Target: a volume per atom of 13.87 Å³ for Zn3Al2Pd3 (Pmm2), within 0.06 Å³. Setting: pressure. Method: PET-OMat-S in UPET. Calculations are available only at 0, 3, 6, 9 and 12 GPa.

The first run, at 12 GPa, gives 13.62 Å³. The value so far is too low. Since pressure lowers the volume per atom, the next run uses 9 GPa. It gives 13.86 Å³. This value is close enough to 13.87 Å³. The search is complete after two runs.